## Finding the share of Cr replaced by Mo that gives NbCr2 (cubic Laves) a chosen shear modulus

At which share of Cr replaced by Mo does the shear modulus of NbCr2 (cubic Laves) reach 50.06 GPa, within 0.70 GPa? Calculations with PET-OMat-S in UPET answer this. For this question the available settings are 25, 50, 75 and 100 %, and the answer must be drawn from among them.

A first calculation at 25 % yields 51.92 GPa.

The first run used a setting at one end of the available range, and its value came out too high. Only the settings on one side of it therefore remain, and the next is 50 %, which gives 48.58 GPa. Here the search finds no suitable setting. The target of 50.06 GPa falls between the results for 25 % and 50 %, yet both miss it by more than the tolerance. The best available choice is 50 %, with 48.58 GPa. Linear interpolation between the two results suggests the target would be met at about 39 %.